The question addressed here is which of 8 antimony-doped crystals reaches a maximum gap near the Fermi level of 0.66 eV, allowing a deviation of 0.04 eV. Candidates were calculated singly with r2SCAN in the unnamed plane-wave code.

For each candidate, the distance to the site's neighbours has already been calculated. These values are collected below.

| candidate | crystal structure | defect | mean distance to neighbours (Å) |
|---|---|---|---|
| CdPb3Te4 | R-3m | Sb-doped, cell of 32 atoms | 3.1155 |
| BP | wurtzite | Sb-doped, cell of 72 atoms | 2.1602 |
| MgZnCd2Te4 | Amm2 | Sb-doped, cell of 32 atoms | 2.7354 |
| Ga2HgSe4 | I-4 | Sb-doped, cell of 35 atoms | 2.6457 |
| SiO2 | C2 | Sb-doped, cell of 24 atoms | 1.9724 |
| Si4SnC5 | I-4m2 | Sb-doped, cell of 50 atoms | 2.0927 |
| SiGe5N8 | Pm | Sb-doped, cell of 28 atoms | 2.0431 |
| ZnSiP2 | I-42d | Sb-doped, cell of 40 atoms | 2.6751 |

Among antimony-doped crystals, a larger distance to the site's neighbours has in earlier results mostly gone together with a smaller maximum gap near the Fermi level, and the search makes use of this.

1. For Sb-doped BP, the first candidate, the calculated maximum gap near the Fermi level is 1.16 eV.
2. To lower the result, a candidate with a larger distance to the site's neighbours is needed. Sb-doped Ga2HgSe4, at 2.6457 Å, gives 0.64 eV.

This is the crystal that was looked for, and the search concludes after two runs.